Sequential PBEsol calculations in VASP are used to identify, among 11 crystals of space group P4_32_12, a crystal with a band gap of 6.541 eV within 0.200 eV. The volume per atom of the candidates, known from previous calculations, is listed below.

```
candidate  volume per atom (Å³)
Cu2S                      14.15
HgP2                      22.64
Ag2S                      19.14
Sn                        29.75
CdP2                      22.85
SeO2                      14.01
TeO2                      14.42
ZnP2                      19.34
Ba3Sn2                    38.00
C                          5.55
CO2                        7.57
```

The selection is guided by earlier results for crystals of space group P4_32_12: in these, the band gap mostly falls as the volume per atom rises.

1. The search starts with Sn: 0.000 eV.
2. The last value lies below the target. Moving to a smaller volume per atom, CO2 (7.57 Å³) is calculated, and 6.486 eV is obtained.

With this result, the crystal matching the target of 6.541 eV is found.